The biaxial strain in the (0001) plane required for a target mean nearest-neighbour distance in Bi3Te2S (P-3m1)

To locate the biaxial strain in the (0001) plane that brings the mean nearest-neighbour distance of Bi3Te2S (P-3m1) to 2.9926 Å (tolerance 0.0010 Å), we carried out a series of PBE+D3(BJ) calculations with the unnamed plane-wave code. Calculations are available only at the following settings: -2.4, -1.6, -0.8 and 0 %.

An initial calculation at −1.6 % yields 2.9792 Å. It is known that stretching a crystal usually moves its atoms apart. As the value so far was too low, the search moved to −0.8 %, where the result was 2.9861 Å.

From a linear estimate based on the last two runs, the target should be reached near −0.05 %. The run at 0 %, the nearest available setting, gives 2.9928 Å. The result is within the tolerance, so no further runs were required.